The task is to find, among 11 crystals of space group Amm2 that contain oxygen, one with a volume per atom of 14.284 Å³, within 0.100 Å³. Candidates are calculated one by one with MACE-MPA-0 in MACE. The following table gives the mean atomic mass, known in advance, for all candidates:

| candidate | mean atomic mass (u) |
|---|---|
| Sr2ZrSnO6 | 48 |
| Li2TaNbO6 | 38 |
| ZrHfSi2O8 | 38 |
| PbZrO3 | 69 |
| Sr2TiPbO6 | 53 |
| Zn7CuO8 | 41 |
| BaCu2PbO4 | 67 |
| BaCaSn2O6 | 51 |
| KScZr2O6 | 36 |
| AlFeBi2O6 | 60 |
| CaMgTi4O8 | 27 |

For crystals of space group Amm2 that contain oxygen, mean atomic mass and volume per atom mostly rise together in earlier results. A higher mean atomic mass thus points to a larger volume per atom. This rule is limited to crystals of space group Amm2 that contain oxygen.

1. First comes ZrHfSi2O8. The calculated volume per atom is 11.869 Å³.
2. The result is below the target, so we pick a crystal with a higher mean atomic mass. This is AlFeBi2O6, with 60 u. It yields 14.328 Å³.

Its result meets the target of 14.284 Å³. This crystal is the answer.